### Matching a lattice parameter c within crystals of space group Ccce

The goal is to find, among 10 crystals of space group Ccce, one with a lattice parameter c of 6.517 Å ± 0.040 Å. Each candidate is calculated with PBEsol in SIESTA. The mean atomic mass of each candidate is already known:

```
candidate  mean atomic mass (u)
PtSi4                      61.5
PtSn4                     134.0
AuSn4                     134.4
CuSn4                     107.7
In4Au                     131.2
AuSb4                     136.8
PdSn4                     116.3
Ag4Au                     125.7
PdSb4                     118.7
Mg4Pd                      40.7
```

Among crystals of space group Ccce, a higher mean atomic mass has mostly gone with a larger lattice parameter c in earlier results. The search uses this to pick candidates. First, PtSn4 is calculated, giving a lattice parameter c of 6.449 Å. Too low. The next candidate, AuSb4, has a higher mean atomic mass of 136.8 u and gives 6.587 Å. That is too high, so a crystal with a lower mean atomic mass comes next: AuSn4, with a mean atomic mass of 134.4 u. It gives 6.498 Å. This is the crystal the search was looking for.